Target: a maximum gap near the Fermi level of 2.539 eV, within 0.100 eV, among 11 point defects in crystals that contain oxygen. Each candidate is calculated with PBE in GPAW, one after the other. Values of the change in volume per atom, known from earlier calculations, are available for every candidate:

```
candidate  crystal structure                                                                defect  change in volume (%)
Mg3ZnO4               P4/mmm    F-doped, +1.6% biaxial strain in the (001) plane, cell of 32 atoms                 1.873
SiGeN2O                   Cm                                             S-doped, cell of 30 atoms                 2.627
ScInCu2O4              P-3m1                                                              12.5% Zn                 0.859
ScAlMgO4                 R3m  Sn-doped, +0.5% biaxial strain in the (0001) plane, cell of 28 atoms                 2.949
Hf2SiGeO8                I-4                                            In-doped, cell of 24 atoms                 1.804
Ba2SnO4               I4/mmm                                            In-doped, cell of 35 atoms                 0.986
Ba2ZrSnO6             P4/mmm                                            In-doped, cell of 40 atoms                 1.210
SrHfO3                  Imma                                            Bi-doped, cell of 30 atoms                 0.956
WMoO6                   P4mm                                             F-doped, cell of 32 atoms                 0.085
Ta2O5                   Cmmm                                            Mo-doped, cell of 28 atoms                -0.084
Rb2PbO3               Cmc2_1                                            Al-doped, cell of 36 atoms                -2.525
```

The choice of candidate follows a trend from earlier results for point defects in crystals that contain oxygen: where the change in volume per atom is larger, the maximum gap near the Fermi level is mostly larger as well.

For Mo-doped Ta2O5, the first candidate, the result is 1.406 eV.

To raise the result, the search moves to a larger change in volume per atom, choosing In-doped Ba2ZrSnO6 (1.210 %). Its result is 2.473 eV.

At 2.473 eV, In-doped Ba2ZrSnO6 meets the target of 2.539 eV. In total, two runs were needed.